For Mg3HgTe2S2 (P3m1), the thickness of a film with (11-20) faces is sought that brings the ionisation energy to 5.28 eV, within 0.03 eV, using WC calculations in GPAW. The crystal structures were relaxed beforehand with PBEsol. Only the settings 4.3, 6.5, 8.6 and 10.8 Å can be computed.

Run one, at 6.5 Å: 5.55 eV. Above the target, and with one run the way to go is unclear. The run at 8.6 Å gives 5.54 eV. Right direction, not far enough. The run at 10.8 Å gives 5.27 eV. That result meets the target of 5.28 eV within the tolerance. The search stops after three runs.